A crystal with a target band gap from a set of crystals that contain beryllium

One candidate at a time, rev-vdW-DF2 calculations in VASP give the band gap of 9 crystals that contain beryllium, until one reaches 1.57 eV within 0.30 eV. From earlier calculations, the candidates have the following formation energies.

| candidate | structure | formation energy (eV/atom) |
|---|---|---|
| BeCu2SiC2 | P-6m2 | 0.585 |
| BePb4Se4S | I4mm | -0.449 |
| BeCl2 | Ibam | -1.577 |
| BeCdH2F2 | Cmmm | -1.241 |
| BeSiN2 | P-6m2 | -0.288 |
| BeSnS2 | P4mm | -0.367 |
| BePbF4 | Pnma | -2.901 |
| SrBeF4 | Pmmn | -3.717 |
| Be2BrCl3 | Cm | -1.494 |

Among crystals that contain beryllium, a higher formation energy has mostly gone with a smaller band gap in earlier results. The search uses this as a guide.

We start with BeSnS2, which gives 0.00 eV. The value is below the target. A candidate with a lower formation energy, BeCdH2F2 at -1.241 eV/atom, gives 3.21 eV. A straight line through the last two results puts the target at a formation energy of about -0.794 eV/atom. Of those left, BePb4Se4S comes nearest (-0.449 eV/atom) and gives 0.45 eV. After three runs, the search ends without a match. The results so far and the rule guiding the search place the wanted formation energy between -1.241 eV/atom and -0.449 eV/atom, and no untried candidate falls in that range. The closest result was that of BePb4Se4S, at 0.45 eV.